Which pressure gives SiPbC2 (Pmm2) the wanted Fermi velocity

Runs with rev-vdW-DF2 in Quantum ESPRESSO determine at which pressure the Fermi velocity of SiPbC2 (Pmm2) equals 8.073 ×10⁵ m/s, within 0.006 ×10⁵ m/s. The available runs cover 0, 0.5, 1, 1.5 and 2 GPa and no other settings.

A first run at 0 GPa returns 7.946 ×10⁵ m/s.

The opening run at the extreme setting falls short of the target. This leaves settings on one side only, and 1 GPa comes next, with a result of 8.019 ×10⁵ m/s.

The direction is right, the step too small. A run further on, at 2 GPa, yields 8.069 ×10⁵ m/s.

This value falls within the tolerance, and the search concludes.